Search over share of Sb replaced by As for a chosen lattice parameter a of GaAlSb2 (Cm)

For GaAlSb2 (Cm), the share of Sb replaced by As giving a lattice parameter a of 13.5529 Å, to within 0.0600 Å, was sought through a series of calculations with SevenNet-0+D3(BJ) in SevenNet. The available settings were limited to 0, 25, 50, 75 and 100 %, and no runs were made at other values.

The first run, at 100 %, gave 13.3049 Å. The first run, at an extreme setting, had fallen short of the target. With only one direction open, 75 % came next. Its result was 13.5610 Å. With this value inside the tolerance, the search was complete after two runs.